This section determines the biaxial strain in the (001) plane at which the minimum direct gap of BaSn2PbO6 (I-42m) reaches 1.338 eV, within 0.040 eV. The question is answered by calculations with PBE in CP2K. For this purpose, computations are limited to the values -3, -1.5, 0, +1.5 and +3 %.

The starting point is 0 %, which gives 1.127 eV. This value is too low, and a single run does not indicate in which direction to proceed. A second run is therefore made at -3 %, giving 1.550 eV. A linear estimate based on the last two results places the target near -1.5 %. The run is therefore made at -1.5 %, the closest available setting, and yields 1.333 eV. This agrees with the target within the tolerance, so no further calculation is required.

The table that follows lists each run in the order in which it was made.

```
strain (%)  minimum direct gap (eV)
0                             1.127
-3                            1.550
-1.5                          1.333
```